The aim was to find the strain along [001] under uniaxial stress that brings the mean nearest-neighbour distance of TaNb3CN3 (Pmm2) to 2.226 Å, within 0.001 Å. The calculations used PBE in CP2K. Calculations are available only at -1, -0.5, 0, +0.5 and +1 %.

We started at −0.5 % and obtained 2.220 Å. So far the result is too low. It is known that stretching a crystal usually moves its atoms apart. The search therefore moves to 0 %. There the value is 2.223 Å. Drawing a straight line through the last two results gives about +0.50 % for the target. The closest setting available, +0.5 %, gave 2.226 Å. This meets the tolerance. In total, the search required three runs.